**A search for a set net spin moment per atom across films that contain nickel**

The task is to find which of 12 films that contain nickel has a net spin moment per atom of 2.168 μB, within 0.050 μB. We calculate the net spin moment per atom one candidate at a time with vdW-DF-C09 in SIESTA. These calculations use structures previously relaxed with PBEsol. The following table gives the density of states near the Fermi level of the candidates, taken from earlier calculations.

```
candidate	crystal structure	film	DOS within 0.2 eV of the Fermi level (states/eV per atom)
FeNi(001)	C2/m	8.5 Å	0.90
Mn2NiPd(110)	P4/mmm	8.1 Å	0.55
Mn3Ni3Sn2(0001)	–	8 Å, Ni at the surface	0.88
NiPd(100)	–	13 Å, Pd at the surface	1.62
Co3Ni2Ir(10-10)	P-3m1	8.8 Å	1.33
Al5Fe2Ni7(110)	–	14 Å, Fe at the surface	0.65
NiAu(001)	C2/m	12.9 Å	1.28
MnGaNi2(100)	I4/mmm	3.7 Å	0.59
NiPt(110)	P4/mmm	7.6 Å	1.65
Ni3AuPd2(100)	–	13 Å, Au at the surface	1.47
Ni3CuPd2(100)	–	13 Å, Cu at the surface	1.47
Ni3Pd2Pt(100)	–	13 Å, Pt at the surface	1.71
```

Earlier results show a trend within films that contain nickel. A higher density of states near the Fermi level mostly comes with a smaller net spin moment per atom, which points to the next candidate.

We start with NiPt(110), which gives 0.476 μB. Below target. Next comes Mn2NiPd(110), with a lower density of states near the Fermi level (0.55 states/eV per atom), and the result is 2.170 μB. The result lies within the tolerance, so this is the crystal we look for, found after two runs.